The target is a volume per atom of 13.578 Å³ for NiS (NiAs type), within 0.030 Å³. The setting to vary is biaxial strain in the (0001) plane. Each run uses PBE in the unnamed plane-wave code. The settings at which a calculation may be performed are restricted to 0, +1.2, +2.4 and +3.6 %.

Start at 0 %. The result is 13.382 Å³. So far the result was too low. It is known that stretching a crystal usually gives it more volume. That pointed to +2.4 % as the next setting. The run gave 13.751 Å³. The last two runs give a straight line. That line hits the target at roughly +1.3 %. So the next run is at +1.2 %. It yields 13.561 Å³. The value is close enough to the target. No further runs are needed.